The search covers 12 crystals of space group Pm, with a target band gap of 0.42 eV and a tolerance of 0.08 eV. Calculations are made with PBEsol in CP2K, one candidate at a time. Prior to these calculations, the structures had been relaxed with LDA.

For each candidate, the known mean atomic mass is given in the following table.

```
candidate       mean atomic mass (u)
Nb2W3C2N3                      80.34
Ni4Si3Ge                       48.96
Hf5Nb3                        146.40
KNaH4N2                        11.77
Si2GeN4                        26.40
Zn8Cd2Te3Se4S3                 77.14
Zr5Nb3                         91.85
TaNbO5                         50.55
Zn8Cd2TeSe4S5                  67.58
Ti5Nb3                         64.76
Zn8Cd2Te5Se4S                  86.69
KTlH4N2                        34.44
```

For crystals of space group Pm, earlier calculations indicate that the band gap is mostly smaller where the mean atomic mass is higher. Candidates are selected with this in mind.

1. The search starts with Zn8Cd2Te3Se4S3, for which 0.56 eV is obtained.
2. This is too high, so a crystal with a higher mean atomic mass is taken next: Zn8Cd2Te5Se4S, with 86.69 u. It gives 0.41 eV.

This matches 0.42 eV within the tolerance, so the search is concluded with this crystal.